Among 9 crystals that contain arsenic, a crystal with a minimum direct gap within 0.08 eV of 1.15 eV is sought. Each candidate is calculated in turn with r2SCAN, using VASP. Before these calculations, all structures had been relaxed with PBEsol. The mean atomic mass of each candidate is already known and is listed below.

```
candidate          mean atomic mass (u)
Al3As2P (P3m1)                     43.6
Al4Ga2Sb3As3 (Cm)                  69.8
Al8SbAs7 (Pm)                      53.9
B6As (R-3m)                        20.0
Al5As4P (I-4)                      46.6
Ga5AsP4 (R3m)                      54.7
Al2In2As3P (R3m)                   67.4
GaIn2As3 (Cc)                      87.4
In7As3P4 (Cm)                      82.3
```

Earlier results for crystals that contain arsenic show that those with a higher mean atomic mass mostly have a smaller minimum direct gap. This trend guides the choice of candidates. The first candidate is Al8SbAs7, with a minimum direct gap of 1.64 eV. This is too high, so a crystal with a higher mean atomic mass is next: Al2In2As3P, with a mean atomic mass of 67.4 u. It gives 1.28 eV. A linear estimate from the last two results places the target near a mean atomic mass of 72.3 u. The closest remaining candidate is Al4Ga2Sb3As3, at 69.8 u, with 0.76 eV. For the target of 1.15 eV, the computed values and the search rule place the required mean atomic mass between 67.4 u and 69.8 u. No remaining candidate has mean atomic mass in this range, so the search was stopped after three runs. The nearest value obtained was 1.28 eV, for Al2In2As3P.